The question here is the strain along [100] under uniaxial stress at which Zn3SeS2 (Cc) attains a mean nearest-neighbour distance of 2.297 Å, within 0.001 Å, and it is answered by calculations with LDA in GPAW 26.7.0. Runs could be performed at -2.4, -1.6, -0.8 and 0 % and at no other settings.

The first run, at 0 %, gives 2.305 Å. The value so far was too high. Since stretching a crystal usually moves its atoms apart, the next run moved to -0.8 %, which gave 2.303 Å. Further along, at -1.6 %, the value becomes 2.300 Å, the previous step having been too short. Drawing a straight line through the last two results puts the target near -2.40 %, so the next run is at -2.4 %, the closest setting available. It gives 2.297 Å. That result is within the tolerance, and no further runs were needed.

The runs described above are collected in the table below, in the order in which they were carried out.

| strain (%) | mean nearest-neighbour distance (Å) |
|---|---|
| 0 | 2.305 |
| -0.8 | 2.303 |
| -1.6 | 2.300 |
| -2.4 | 2.297 |